# Screening crystals that contain magnesium for a target volume per atom

The goal is a volume per atom of 25.253 Å³, within 0.800 Å³. We test 11 crystals that contain magnesium one by one, using PBEsol in VASP. Below, each candidate appears with its known mean atomic mass.

| candidate | mean atomic mass (u) |
|---|---|
| Na4MgCd (I422) | 38.1 |
| Mg2Zn2TeS3 (P3m1) | 50.4 |
| MgCd2SeS2 (P3m1) | 65.4 |
| Li2Mg3Au (P-3m1) | 47.3 |
| Mg4HfTiO8 (P222_1) | 32.3 |
| Mg5ZnAl2 (Amm2) | 30.1 |
| Y2MgSe4 (spinel) | 74.0 |
| MgCdHgO3 (Cm) | 64.2 |
| Mg3Al5 (P2/m) | 26.0 |
| MgCdTeSe (I2_12_12_1) | 85.8 |
| MgZn2O3 (I4/mmm) | 33.8 |

The choice follows a trend from earlier results for crystals that contain magnesium: where the mean atomic mass is higher, the volume per atom is mostly larger.

1. First, Mg3Al5: the volume per atom is 18.242 Å³.
2. Below the target, the search moves to a higher mean atomic mass and takes Li2Mg3Au (47.3 u). This gives 17.779 Å³.
3. Li2Mg3Au breaks the rule of thumb. Its result lies further from the target. Other factors besides mean atomic mass matter. The search continues. Since the value is too low, we try MgCd2SeS2. Its mean atomic mass of 65.4 u is higher. The result is 25.207 Å³.

It meets the target within the tolerance. The search ends after three runs.